Our task is to find, among 12 films with (110) faces, a crystal with an electron affinity of 3.859 eV, within 0.080 eV. Each candidate is calculated in turn with PBE, using VASP. The starting point for these calculations was a set of structures already relaxed with PBEsol.

From earlier calculations we already know the band gap of each candidate, as listed in the following table.

```
candidate,crystal structure,film,band gap (eV)
ZrTiO4(110),Pmc2_1,10.7 Å,3.2
Ge2Sb2Te5(110),P-1,10.1 Å,0.2
Mg3Zn2O5(110),I4/mmm,6.4 Å,2.2
NaAgO(110),half-Heusler,5.9 Å,0.4
SrTe(110),rock salt,11.7 Å,1.4
GaInTl2Se4(110),P2/m,17.0 Å,0.3
NaLiCl2(110),P4/mmm,10.7 Å,5.4
CdTe(110),zinc blende,11.4 Å,1.3
ScAlGaN3(110),I4mm,6.5 Å,1.5
Zn2SO(110),P4/mmm,7.1 Å,0.5
HgTe(110),zinc blende,14.0 Å,0.3
YScN2(110),P4/mmm,4.7 Å,0.4
```

Among films with (110) faces, a larger band gap has mostly gone together with a smaller electron affinity in earlier results. We use this trend to decide which candidate to try next. We start with NaLiCl2(110), whose electron affinity comes out as 1.363 eV. To raise the result, a candidate with a smaller band gap is selected: ScAlGaN3(110) (1.5 eV), giving 2.622 eV. Since the value is too low, the search turns to a smaller band gap, choosing Ge2Sb2Te5(110) (0.2 eV). It gives 4.384 eV. By a linear estimate from the last two results, the target should lie at a band gap of about 0.6 eV. The candidate left that comes nearest is Zn2SO(110), with 0.5 eV, and its result is 4.617 eV. Against the rule of thumb, the result for Zn2SO(110) moved away from the target, so the band gap alone does not settle the matter. We proceed with the next step. Since the result is too high, SrTe(110) comes next. Its band gap of 1.4 eV is larger. The calculation gives 2.617 eV. As the last result is too low, we pick CdTe(110), whose band gap of 1.3 eV is smaller, and find 3.876 eV. Since this is within the tolerance of the target, this crystal is the one we were looking for.